We look for a crystal with a volume per atom of 11.9 Å³, within 0.4 Å³, among 14 crystals of space group P-6. Candidates are calculated one at a time with PBE, using VASP 6.6.1.

The known mean atomic mass of all candidates is listed below.

```
candidate    mean atomic mass (u)
CaHgPbSe3                   114.1
Ni6SiGeSn                    63.5
Mn6Mo6P7                     59.1
Zr2Mn12As7                   65.1
CdW6SnSe6                   129.1
Ho2Co12P7                    59.7
PrNdNi12As7                  72.1
Y2Co12As7                    67.1
Ta2NbP3                      91.3
Si3Pb3N8                     58.4
Tm2Ni12As7                   74.6
La2Ni12As7                   71.7
Ho2Mn12P7                    57.4
Er2Fe12P7                    58.2
```

In earlier results for crystals of space group P-6, the mean atomic mass and the volume per atom mostly rise together, so that a higher mean atomic mass tends to mean a larger volume per atom. The candidates are picked with this in mind.

1. We start with Mn6Mo6P7, which gives 13.2 Å³.
2. That is too high. A candidate with a lower mean atomic mass is needed, so Er2Fe12P7 (58.2 u) comes next and gives 11.9 Å³.

The result lies within the tolerance, which makes this the crystal the search set out to find.